Question: for which pressure is the lattice parameter c of CoRuSi4 (R-3m) equal to 38.710 Å, within 0.050 Å? I settle it with calculations at the PBEsol level in VASP. The settings available to me are 0, 5, 10, 15 and 20 GPa, and nothing in between.

A first run at 0 GPa yields 39.633 Å.
So far the value is too high. From physics, pressure usually shortens the lattice parameters. I therefore continue with 5 GPa, and the result is 39.354 Å.
A straight line through the last two runs reaches the target at about 16.5 GPa. The nearest available setting is 15 GPa, which gives 38.910 Å.
I draw a straight line through the last two results. It meets the target near 19.5 GPa, so I run at 20 GPa, the closest setting, and get 38.722 Å.
The result lies within the tolerance, and I end the search.